# On the choice of strain along [001] under uniaxial stress for a specified density in Cu3Sn (Pmmn)

The question is at which strain along [001] under uniaxial stress the density of Cu3Sn (Pmmn) reaches 9.343 g/cm³, within 0.004 g/cm³. It is answered by calculations with PET-OMAD-S in UPET. At settings other than -3, -2, -1 and 0 %, no runs could be done.

The calculation at 0 % serves as a starting point and gives 9.310 g/cm³. It is known that stretching a crystal usually lowers its density. With the current value too low, the search therefore moves to −2 %, where the result is 9.371 g/cm³.

Drawing a straight line through the two most recent results gives an estimate of about −1.1 %. At the nearest available setting, −1 %, the value is 9.344 g/cm³. The result therefore agrees with the target of 9.343 g/cm³ within the tolerance, and no further run is needed.